We have 13 films with (010) faces to choose from. We want one with a density of states near the Fermi level of 0.709 states/eV per atom, give or take 0.030 states/eV per atom. Each candidate is calculated in turn with PBEsol in GPAW 26.7.0.

From earlier calculations, each candidate has a known mean nearest-neighbour distance. The table collects them.

| candidate | crystal structure | film | mean nearest-neighbour distance (Å) |
|---|---|---|---|
| WMo4C5(010) | – | 14 Å, Mo at the surface | 2.1411 |
| FeTe2(010) | – | 9 Å, Te at the surface | 2.4955 |
| FeNiB2(010) | P2_1/m | 9.0 Å | 1.9263 |
| TiNbSi2(010) | Cmmm | 6.7 Å | 2.5732 |
| MoAsP(010) | Cmc2_1 | 22.9 Å | 2.3626 |
| TiMo(010) | Cmmm | 6.9 Å | 2.6435 |
| Co2AsP(010) | Pmn2_1 | 10.4 Å | 2.2378 |
| TaW(010) | Cmmm | 13.7 Å | 2.7352 |
| MnMo(010) | Cmmm | 4.2 Å | 2.4565 |
| TiIrSi2(010) | P2_1/m | 8.0 Å | 2.4125 |
| Al3Ni2Pt(010) | Cmmm | 6.2 Å | 2.5014 |
| CoPtSiGe(010) | Pmc2_1 | 12.1 Å | 2.3086 |
| HfNiSiGe(010) | P2_1/m | 7.3 Å | 2.3856 |

We can lean on earlier results for films with (010) faces. In those, crystals with a larger mean nearest-neighbour distance mostly had a higher density of states near the Fermi level. The choice follows this trend.

The first candidate is MoAsP(010). Its density of states near the Fermi level comes out as 0.271 states/eV per atom. That is too low. So next we pick a crystal with a larger mean nearest-neighbour distance: TiMo(010), at 2.6435 Å. It gives 1.191 states/eV per atom. From the last two results, a straight line points to a mean nearest-neighbour distance of roughly 2.4963 Å. We take FeTe2(010), with 2.4955 Å, as the closest. It gives 0.975 states/eV per atom. Too high. The next candidate should have a smaller mean nearest-neighbour distance. We choose HfNiSiGe(010), whose mean nearest-neighbour distance is 2.3856 Å, and get 0.707 states/eV per atom. The search is over after four runs: this crystal is the one we were looking for.